### Locating a crystal with a specified Young's modulus among crystals of space group C2

The question was which of 15 crystals of space group C2 had a Young's modulus of 337.2 GPa, within 10.0 GPa. The Young's modulus was calculated for one candidate at a time with MACE-MPA-0 in MACE. Earlier calculations had provided the volume per atom for every candidate. These values are given in the following table.

| candidate | volume per atom (Å³) |
|---|---|
| SiSn3O8 | 13.41 |
| CuAuSi4Sn4 | 20.85 |
| Mo3SiGe5 | 15.09 |
| Ge2CO6 | 11.74 |
| YScTa2O8 | 12.00 |
| Ta3Si4Ge2 | 14.96 |
| Mg3Zn2HgO6 | 13.10 |
| Ti5NbC2N2 | 11.76 |
| Al2In6Sb5As3 | 31.94 |
| ZrHfTi4N6 | 10.47 |
| Al2Ga4SbAs4P | 23.95 |
| MgZn4CdTe6 | 31.70 |
| Cu2GePbSe2S2 | 22.75 |
| Ta3Si2Ge4 | 15.54 |
| Si3Ge3N8 | 10.72 |

Earlier results for crystals of space group C2 showed that those with a larger volume per atom mostly had a lower Young's modulus, and this guided the choice of candidates.

1. First, Al2In6Sb5As3 was calculated, with a result of 50.9 GPa.
2. As the result lay below the target, Mo3SiGe5 was taken next for its smaller volume per atom of 15.09 Å³, and it gave 278.0 GPa.
3. A straight line through the last two results placed the target at a volume per atom of about 10.70 Å³. Of the remaining candidates, Si3Ge3N8 came nearest, with 10.72 Å³, and gave 295.6 GPa.
4. The result was too low. A candidate with a smaller volume per atom was therefore chosen, ZrHfTi4N6 at 10.47 Å³, and it gave 336.2 GPa.

This crystal therefore matched the target of 337.2 GPa, and the search was complete after four runs.